This section describes how I searched for the biaxial strain in the (0001) plane at which the density of SiGe (wurtzite) equals 3.608 g/cm³ within 0.010 g/cm³, with calculations at the r2SCAN level in GPAW. Only 0, +1.5, +3 and +4.5 % can be used as settings.

The first run, at 0 %, gives 3.899 g/cm³. The value so far is too high. Since stretching a crystal usually lowers its density, I moved to +3 %, which gave 3.701 g/cm³. A straight line through the last two runs reaches the target at about +4.4 %. The nearest available setting is +4.5 %, which gives 3.608 g/cm³. The value is within the tolerance, so the search was complete after three runs.